Task: set the biaxial strain in the (001) plane so that the volume per atom of Si7Ge (I-42m) is 20.61 Å³, within 0.02 Å³. Method: PBE. Program: GPAW. Runs are possible only at -1.5, -1, -0.5 and 0 %.

The search starts at 0 %. The result is 20.89 Å³. The value so far is too high. Since stretching a crystal usually gives it more volume, the next setting is -0.5 %. It gives 20.76 Å³.

A straight line through the last two runs reaches the target at about -1.08 %. The nearest available setting is -1 %. It gives 20.62 Å³. The run at -1 % gives 20.62 Å³. This meets the target of 20.61 Å³. Total: three runs.